### Finding the pressure that gives PtRu9 (P-6m2) a chosen density

The pressure is varied until the density of PtRu9 (P-6m2), calculated with r2SCAN in the unnamed code, lies within 0.010 g/cm³ of 13.433 g/cm³. The choice is limited to 0, 1.5, 3 and 4.5 GPa, since runs are possible only there.

The search starts at 0 GPa, which gives 13.405 g/cm³. So far the result is too low, and pressure raises the density. The search therefore continues with 1.5 GPa, giving 13.466 g/cm³. The search ends without a match. Settings 0 GPa and 1.5 GPa are neighbours whose results enclose 13.433 g/cm³, yet both miss the tolerance. The best available is 0 GPa (13.405 g/cm³), and interpolating between the two gives about 0.7 GPa.